**Search for the pressure that gives CdGeO3 (R-3c) the wanted mean nearest-neighbour distance**

Calculations with LDA (SIESTA 5.4.2) were used to establish which pressure brings the mean nearest-neighbour distance of CdGeO3 (R-3c) to 1.937 Å, with a tolerance of 0.002 Å. Only the settings 0, 5, 10 and 20 GPa were accessible in the calculations.

At 0 GPa, the initial value is 1.963 Å. So far the result is too high, and pressure usually brings the atoms closer together. The search therefore moves to 5 GPa, where the value is 1.949 Å.

The linear estimate based on the last two runs is about 9.3 GPa. Running at the nearest available setting, 10 GPa, yields 1.936 Å. This lies within the tolerance, so the search ends here.